**Screening crystals that contain carbon for a wanted elastic constant C12**

The question for this entry: which of 10 crystals that contain carbon has an elastic constant C12 of 137.6 GPa, within 4.0 GPa? We calculate the elastic constant C12 with PBEsol in the unnamed plane-wave code, one candidate at a time.

For each candidate, the volume per atom is known from earlier calculations and is given in the following table.

```
candidate	structure	volume per atom (Å³)
TiNb2C3	P-3m1	10.658
Si2SnC	P31m	17.198
Mn2FeC6N6	P-31m	12.900
TiNb2SiC4	P3m1	12.688
Ti6AlInC2	P4/mmm	14.486
Cs2PdC2	P-3m1	28.284
TiNbC	R3m	13.345
TiVMoC2	R3m	10.892
Zr3CN	R-3	14.573
Ta2VCN2	P3m1	10.141
```

To pick candidates we lean on earlier results for crystals that contain carbon: those with a larger volume per atom mostly have a lower elastic constant C12.

For Ta2VCN2, the first candidate, the elastic constant C12 is 202.2 GPa.

That is too high, so next we take a crystal with a larger volume per atom: Si2SnC, whose volume per atom is 17.198 Å³. It gives 65.7 GPa.

Fitting a straight line to the last two results gives an estimated volume per atom of 13.481 Å³. TiNbC, at 13.345 Å³, is the best match left. It yields 134.8 GPa.

That is within the tolerance, so this is the crystal we were looking for.